## NaH (rock salt): the share of Na replaced by Li at which a target volume per atom is reached

It is to be determined at which share of Na replaced by Li a volume per atom of 9.726 Å³ ± 0.300 Å³ is obtained for NaH (rock salt). r2SCAN calculations are run in GPAW for this. Only the settings 0, 25, 50, 75 and 100 % can be used for the runs.

The first run is made at 25 %, and 12.521 Å³ is obtained. This lies above the target. To see which way to go, a second run is made at 50 %, which gives 11.225 Å³. About 79 % is obtained as a linear estimate from the last two runs. 75 % is the nearest setting available, and 9.790 Å³ is found there. The target of 9.726 Å³ is reached within the tolerance. No further settings were tried.